## Finding a crystal with the required maximum atomic spin moment among crystals of space group Pmmm

Find which of 8 crystals of space group Pmmm has a maximum atomic spin moment within 0.070 μB of 2.585 μB. Each candidate is calculated in turn, using LDA in VASP. Structural relaxation had been carried out beforehand with PBE.

The following table lists the density of states near the Fermi level for each candidate, taken from earlier calculations.

| candidate | DOS within 0.2 eV of the Fermi level (states/eV per atom) |
|---|---|
| MnFeNiPd | 1.179 |
| VMnB4 | 0.436 |
| MnCoNiPd | 1.402 |
| Fe3Ni3Si2 | 0.764 |
| FeCoPd2 | 1.128 |
| Fe2Co3Ni3 | 0.921 |
| MnNiPdPt | 1.084 |
| HfVGa4 | 0.594 |

In earlier results for crystals of space group Pmmm, the density of states near the Fermi level and maximum atomic spin moment mostly rise together, a higher density of states near the Fermi level going with a larger maximum atomic spin moment. This shapes the choice.

Candidate 1 is Fe3Ni3Si2, with a maximum atomic spin moment of 2.012 μB. Since the value falls short of the target, we choose a higher density of states near the Fermi level: Fe2Co3Ni3 (0.921 states/eV per atom), which gives 2.618 μB. That matches the target within the tolerance, and the search is complete after two runs.